**Finding a crystal with a chosen effective electron mass among single layers**

I searched 10 single layers for an effective electron mass of 0.29 mₑ, allowing 0.03 mₑ either way, calculating one candidate at a time with r2SCAN in VASP 6.6.1. All structures come from an earlier relaxation with PBE, and I used them as they were.

From earlier calculations I already have the minimum direct gap of every candidate. They are listed here:

| candidate | minimum direct gap (eV) |
|---|---|
| BiSbSe3 | 1.3 |
| SnO | 3.6 |
| ZrTiPtS6 | 1.4 |
| Sb2Se3 | 1.1 |
| InSbSe3 | 1.5 |
| GePbO2 | 3.2 |
| Sn2BrN | 0.9 |
| ZrTiSnS6 | 1.3 |
| ZrHfTiS6 | 1.4 |
| Sb2Te3 | 0.9 |

In my earlier results for single layers, those with a larger minimum direct gap mostly also have a larger effective electron mass. I used this to guide the choice, but only within single layers.

I calculated ZrTiSnS6 first. The result was 0.53 mₑ. The value lies above the target, so I went on to Sn2BrN, whose minimum direct gap is smaller (0.9 eV). It gave 0.29 mₑ. This crystal is the one I was looking for, so the search ends here.